Using VASP with PBEsol, we look for the pressure at which the lattice parameter c of V2InAgO6 (P4/mmm) comes to 7.4165 Å, to within 0.0200 Å. Runs are possible only at 0, 4, 8 and 16 GPa.

First run: 4 GPa, giving 7.5027 Å. Next is 16 GPa, chosen because pressure usually shortens the lattice parameters and the value so far is too high. It gives 7.3757 Å. With the target between the values at 4 GPa and 16 GPa, the next run at 8 GPa gives 7.4560 Å. Neither 8 GPa nor 16 GPa hits the target of 7.4165 Å within the tolerance, although the two neighbouring settings bracket it. With 7.4560 Å, 8 GPa comes closest. On a straight line between their results, the target falls at about 11.9 GPa.